The biaxial strain in the (11-20) plane is varied for CsLaS2 (R-3m). The aim is a mean nearest-neighbour distance of 3.094 Å, with a tolerance of 0.002 Å. VASP computes each run with r2SCAN. We can run the calculation at -0.8, 0, +0.8 and +1.6 %, and at no other setting.

A run at 0 % comes first. It returns 3.083 Å. The value so far is too low. We know that stretching a crystal usually moves its atoms apart. The next setting is therefore +0.8 %. It gives 3.088 Å.

From the last two runs, a straight line gives about +1.76 %. We take +1.6 %, the nearest setting. It returns 3.093 Å. The target of 3.094 Å is met within the tolerance. The search stops here.